On the share of Ba replaced by Sr required for a given density of Ba (bcc)

At which share of Ba replaced by Sr does the density of Ba (bcc) come to 3.1 g/cm³, within 0.1 g/cm³? Calculations with PET-OMAD-S, carried out in UPET 0.3.1, are used to answer this. A run may be performed at each of the settings 0, 25, 50, 75 and 100 %, but at no other setting.

The initial calculation at 25 % yields 3.7 g/cm³.

The result lies above the target, and one run alone does not indicate the direction of change. A second run at 75 % gives 3.1 g/cm³. The result agrees with the target of 3.1 g/cm³ within the tolerance, so the search is complete after two runs.